# Finding the biaxial strain in the (001) plane that gives TiSi (Cmmm) a target volume per atom

The target here is a volume per atom of 13.86 Å³ for TiSi (Cmmm), accepted within 0.04 Å³. Runs at different values of the biaxial strain in the (001) plane are calculated with PBEsol in VASP until one meets it. Calculations are possible at -4.5, -3, -1.5 and 0 %. Settings in between these values are not covered.

A first run is made at 0 %. It gives 14.10 Å³. So far the value is too high. It is known that stretching a crystal usually gives it more volume, and this points to −1.5 % as the next setting. The run there returns 13.84 Å³. With this result inside the tolerance, the workflow stops, having used two runs in total. If the results are interpolated, the setting for exactly 13.86 Å³ comes out at about −1.38 %.